The aim here is a volume per atom of 23.72 Å³ for GaInP2 (R3m), accurate to 0.01 Å³, and the setting to vary is the strain along [0001] under uniaxial stress. All runs use PET-OMat-S in UPET. The calculations are limited to a fixed set of settings, namely 0, +0.5, +1 and +1.5 %, and no values in between are available.

At 0 %, the starting point, the result is 23.65 Å³. The value so far is too low. Since stretching a crystal usually gives it more volume, the next setting should lie on the side this indicates, and so we take +1 %, which gives 23.79 Å³. From a linear estimate based on the last two runs, the target should lie near +0.50 %. The run at +0.5 %, as close as the settings allow, gives 23.72 Å³. That lies within the tolerance of the target, so the search ends here.